The question was which of 14 crystals of four elements had an effective electron mass of 0.767 mₑ, within 0.070 mₑ. We calculated the effective electron mass one candidate at a time, with LDA in GPAW 26.7.0. From earlier calculations we already had the band gap of each candidate, listed below.

| candidate | band gap (eV) |
|---|---|
| HfTi2Pb3O9 (Cm) | 2.0 |
| Ga4SbAsP2 (I-4) | 0.7 |
| MgHfB2O6 (R-3) | 4.9 |
| Ca2MgC3N6 (C2/m) | 3.5 |
| CdPbSeS (R3m) | 0.3 |
| ScNbCo2Sb2 (R3m) | 1.0 |
| K2Li2SeS (Imma) | 2.9 |
| KTlH4N2 (Pm) | 0.8 |
| BaSrTi2O6 (Fm-3m) | 1.8 |
| BeCd2Te2S (I-4m2) | 0.9 |
| Al3In3As5P (P3m1) | 0.5 |
| Mg2SiGeO6 (R3) | 4.9 |
| SiGe3Se4S4 (P1) | 1.3 |
| Mg3Zn5Te2Se6 (P1) | 1.2 |

Earlier results for crystals of four elements showed that those with a larger band gap mostly had a larger effective electron mass. We used that to guide the choice.

1. Our first calculation was for SiGe3Se4S4 and gave an effective electron mass of 0.518 mₑ.
2. With the result below the target, we chose HfTi2Pb3O9, which had a larger band gap at 2.0 eV, and got 0.770 mₑ.

So this was the crystal we had been looking for.